## Searching films with (010) faces for a target net spin moment per atom

We have 12 films with (010) faces and want one whose net spin moment per atom is 0.367 μB, give or take 0.030 μB. We calculate the net spin moment per atom for one candidate after another with PBEsol in VASP. Here is the density of states near the Fermi level for each candidate, taken from earlier calculations.

| candidate | crystal structure | film | DOS within 0.2 eV of the Fermi level (states/eV per atom) |
|---|---|---|---|
| CoNi2Si3(010) | – | 10 Å, Co at the surface | 0.412 |
| AlFeCo2(010) | – | 8 Å, Al at the surface | 0.954 |
| TaVO4(010) | Cmmm | 6.7 Å | 0.467 |
| ScMnNi2P2(010) | Pmc2_1 | 13.7 Å | 0.694 |
| V3Mo3Se2O10(010) | – | 10 Å, Se at the surface | 0.775 |
| Fe3B10P2(010) | – | 8 Å, P at the surface | 0.386 |
| MgZn2CuO4(010) | – | 11 Å, Cu at the surface | 0.320 |
| Ni2Pd(010) | Immm | 3.5 Å | 1.756 |
| CrPbO4(010) | Cmmm | 6.7 Å | 0.425 |
| MnFeCo2B4(010) | – | 8 Å, Mn at the surface | 0.693 |
| V3Mo3S2O10(010) | – | 10 Å, S at the surface | 0.708 |
| Co2CuAg(010) | Cm | 5.2 Å | 1.034 |

Here the density of states near the Fermi level helps us. For films with (010) faces, earlier results show that a higher density of states near the Fermi level mostly means a larger net spin moment per atom, so we pick candidates accordingly.

First up is AlFeCo2(010). It comes out at 1.204 μB.

Since we're above the target, we try MgZn2CuO4(010), with its lower density of states near the Fermi level of 0.320 states/eV per atom. It gives 0.079 μB.

If we draw a straight line through the last two points, the target sits near a density of states near the Fermi level of 0.482 states/eV per atom. The closest remaining candidate is TaVO4(010), at 0.467 states/eV per atom, and it gives 0.333 μB.

That is too low, so we pick a crystal with a higher density of states near the Fermi level: MnFeCo2B4(010), at 0.693 states/eV per atom, which gives 0.473 μB.

We stop the search at this point. Every result so far, read together with the search rule, points to a density of states near the Fermi level from 0.467 states/eV per atom to 0.693 states/eV per atom. None of the remaining candidates sits in that interval. Of everything we computed, TaVO4(010) comes closest with 0.333 μB.